# CoSi2 (fluorite): adjusting pressure to reach a given mean nearest-neighbour distance

The aim is to find the pressure at which CoSi2 (fluorite) has a mean nearest-neighbour distance of 2.299 Å to within 0.002 Å, using PET-OMat-S in UPET. The settings open to us are limited to 0, 3, 6 and 12 GPa.

Starting at 0 GPa, we obtain 2.320 Å. At this stage the value is too high. Given that pressure usually brings the atoms closer together, the next setting is 3 GPa, at 2.309 Å. From the last two runs, a linear estimate gives roughly 5.7 GPa. The run at 6 GPa, the closest available, yields 2.299 Å. This is close enough to 2.299 Å, and the search ends after three runs.